Among 17 crystals that contain magnesium, I looked for one with a density of 2.192 g/cm³, within 0.200 g/cm³. I calculated the density with PBEsol in Quantum ESPRESSO, one candidate at a time. Here are the candidates with their mean atomic mass, which I had before the search.

```
candidate	mean atomic mass (u)
Ca2LiMg2B3N6 (Fmmm)	18.0
Y2MgNiCu (Cmmm)	64.9
K2MgCl4 (I4/mmm)	34.9
Mg3CdTe4 (Cm)	87.0
Mg7CdTe2S6 (P3m1)	45.6
MgAuF3 (cubic perovskite)	55.7
Mg4Zn3O7 (R3m)	29.0
MgGeS3 (R-3)	38.6
Mg2ZnCdO4 (P4/mmm)	36.3
Mg6TeSe2S3 (Cm)	44.0
CaMg3O4 (Pm-3m)	22.1
Mg4VN4 (P-43m)	22.7
Mg6SeS5 (P31m)	32.1
MgAg (CsCl type)	66.1
MgZnCu2O4 (P3m1)	35.1
Mg2AsTe2 (P6_3/mmc)	75.7
MgSiO3 (Imm2)	20.1
```

Earlier results show that, among crystals that contain magnesium, a higher mean atomic mass mostly goes with a higher density. This guided which candidate I tried next. I calculated Mg7CdTe2S6 first. The result was 3.009 g/cm³. Too high. I picked K2MgCl4 next, with a lower mean atomic mass of 34.9 u, and obtained 2.181 g/cm³. Since this result is within the tolerance, I stopped here. This is the crystal the search was for.